MgSiP2 (I-42d): volume per atom against strain along [110] under uniaxial stress

At which strain along [110] under uniaxial stress does the volume per atom of MgSiP2 (I-42d) reach 20.46 Å³, within 0.01 Å³? Calculations with PBEsol in VASP answer this. The choice of setting is limited to -4.5, -3, -1.5 and 0 %.

First run: -1.5 %. Result: 20.65 Å³. So far the value is too high. Since stretching a crystal usually gives it more volume, we move to -3 %. The result is 20.56 Å³.

From the last two runs, a straight line puts the target at about -4.7 %. The nearest setting is -4.5 %. There we get 20.46 Å³. This is within the tolerance. The search ends.

For reference, the table below shows each run in turn.

```
strain (%),volume per atom (Å³)
-1.5,20.65
-3,20.56
-4.5,20.46
```